The target is an ionisation energy of 5.989 eV for AlAs (Pa-3), within 0.020 eV. I varied the thickness of a film with (001) faces and calculated each setting with HSE06@PBE in GPAW 26.7.0. The structures were not relaxed with the method used here. That step was done with r2SCAN. At the moment the only settings I can compute are 3.5, 7, 10.4 and 13.9 Å.

The first run, at 13.9 Å, gives 5.652 eV. My first run sat at the very end of the available settings. Its value came out too low. So the search can only move in one direction. I ran 10.4 Å next. The result is 5.744 eV. The change went the right way but fell short. Going on to 3.5 Å gives 6.056 eV. The results at 3.5 Å and 10.4 Å bracket the target. The next run was at 7 Å, in between, and gives 5.988 eV. That is within the tolerance, so the search stops here.